**Mean nearest-neighbour distance of GeSn2C (P-4m2) as a function of pressure**

Calculations with PET-OMat-S in UPET are used to determine the pressure at which GeSn2C (P-4m2) has a mean nearest-neighbour distance of 2.36 Å, within 0.01 Å. Runs can be carried out at 0, 2, 4 and 6 GPa, and at no other settings.

The first run, at 0 GPa, gives 2.38 Å. As the result is too high and pressure usually brings the atoms closer together, the search moves to 2 GPa. That run gives 2.36 Å. In total two runs were needed, as this result falls within the tolerance.